**Minimum direct gap across crystals that contain zinc**

Using LDA in FLEUR, candidates from 10 crystals that contain zinc are calculated one after the other until one has a minimum direct gap within 0.100 eV of 2.720 eV. Structures were relaxed beforehand with r2SCAN+D3(BJ).

The mean atomic mass of each candidate is already known and is listed below.

| candidate | mean atomic mass (u) |
|---|---|
| MgZnI4 (P2/m) | 100 |
| ZnSnO2 (P4/nmm) | 54 |
| MgZnCl4 (P-4m2) | 39 |
| ZnBr2 (R-3m) | 75 |
| ZnIn2S4 (R3m) | 60 |
| ZnSn5O6 (Pmm2) | 63 |
| ZnH6C2 (P2_1/c) | 11 |
| ZnGe2H6 (P2_1/c) | 24 |
| ZnCd2Cl6 (P-3m1) | 56 |
| ZnTe (R-3m) | 96 |

Earlier results for crystals that contain zinc show that those with a higher mean atomic mass mostly have a smaller minimum direct gap. This guides the choice among the candidates. ZnTe is calculated first and gives 0.712 eV. Too low. Next is ZnSnO2, which has a lower mean atomic mass (54 u), giving 1.456 eV. Since this falls short, a candidate with a lower mean atomic mass is chosen: ZnGe2H6 (24 u), which returns 2.581 eV. The linear estimate from the last two results is a mean atomic mass of about 20 u. Of the crystals left, ZnH6C2, at 11 u, is nearest, and it gives 4.306 eV. Search closed without a result. The target was 2.720 eV, and from the completed runs and the search rule the mean atomic mass needed falls between 11 u and 24 u. For the candidates still untried, every mean atomic mass lies outside that range. ZnGe2H6's result of 2.581 eV came closest.